Calculations in VASP with HSE03 give the minimum direct gap of one candidate at a time. The search covers 13 crystals of four elements. The target is 3.47 eV, within 0.10 eV. The structures were relaxed beforehand with r2SCAN+D3(BJ), a different method. Each candidate comes with a known mean atomic mass:

| candidate | structure | mean atomic mass (u) |
|---|---|---|
| Mo4TeSe4S3 | P3m1 | 77 |
| BiSb3Te5Se | R3m | 129 |
| K2CaH2Br2 | P4/mmm | 40 |
| K2CdH2Br2 | P4/mmm | 50 |
| WSnSeS3 | P3m1 | 80 |
| W4TeSe4S3 | P3m1 | 106 |
| BiSb3Te3Se3 | R3m | 119 |
| BiSbTe2Se | P2/m | 133 |
| Mo2TeSeS2 | P3m1 | 77 |
| K2SrH2Br2 | P4/mmm | 47 |
| K2ZnH2Br2 | P4/mmm | 44 |
| TiSn2Se2S4 | P3m1 | 63 |
| InSbTe2Se | R3m | 114 |

A rule from earlier results applies to crystals of four elements. Those with a higher mean atomic mass mostly have a smaller minimum direct gap. So the mean atomic mass guides the choice.

For Mo4TeSe4S3, the first candidate, the calculation gives 0.86 eV. Too low. We move to a lower mean atomic mass and pick K2CaH2Br2 (40 u). The result is 4.52 eV. Linear estimate: mean atomic mass near 51 u. Of the remaining crystals, K2CdH2Br2 is closest (50 u). The calculation gives 3.52 eV. This is within the tolerance. It is the crystal we were looking for.